This entry seeks the pressure at which LiCd2Ge (F-43m) has a Fermi velocity of 9.318 ×10⁵ m/s. A deviation of 0.010 ×10⁵ m/s is accepted. The runs use PBEsol in Quantum ESPRESSO 7.5. Each run must use one of the settings 0, 1.5, 3 and 4.5 GPa.

The first run, at 0 GPa, gives 9.093 ×10⁵ m/s. The opening run used the extreme setting at one end. Its value lay below the target. The remaining candidates all lie on one side of it. Of these, 3 GPa comes next. It yields 9.313 ×10⁵ m/s. The tolerance is met. The search is complete after two runs.